Which of 16 crystals of four elements has an effective hole mass of 1.72 mₑ, to within 0.07 mₑ? The effective hole mass is calculated for one candidate at a time, with r2SCAN in VASP. Earlier calculations give the band gap of each candidate, as listed in the table below.

| candidate | structure | band gap (eV) |
|---|---|---|
| RhIr3Sb4Se4 | R3 | 1.15 |
| LaYAl2O6 | P2_1/c | 4.00 |
| Be2GeSnP4 | I-4 | 1.18 |
| KNa3Te2O6 | P-3 | 3.91 |
| LaY2AlO6 | Pmn2_1 | 4.31 |
| AlGa3In6P10 | C2 | 1.42 |
| Zn3CdSeS3 | Amm2 | 1.60 |
| Mg5CdSe4S2 | Cm | 3.09 |
| CaGaSiH | P3m1 | 0.50 |
| Na12Zn2SeS7 | P3m1 | 2.64 |
| YAlGaN3 | Imm2 | 1.98 |
| Al4GaAsP4 | Cm | 1.82 |
| AlGa2In2Sb5 | C222 | 0.37 |
| AlInCd2O5 | P6_3/mmc | 0.73 |
| Sc3AlGa3N7 | Cm | 1.56 |
| Sc3AlIn2N6 | C2/m | 1.73 |

Earlier results for crystals of four elements show that those with a larger band gap mostly have a larger effective hole mass, and we use this to guide the choice.

We start with CaGaSiH. Its effective hole mass is calculated to be 0.39 mₑ. The result is below the target, so we move to a crystal with a larger band gap. We choose Na12Zn2SeS7 (2.64 eV), which gives 0.85 mₑ. This is too low, so the next candidate should have a larger band gap: LaY2AlO6, with 4.31 eV. It gives 2.20 mₑ. A straight line through the last two results puts the target at a band gap of about 3.72 eV. Of the remaining candidates, KNa3Te2O6 comes nearest (3.91 eV), and it gives 1.70 mₑ. As this falls within the tolerance, the search ends with this crystal, after four runs in total.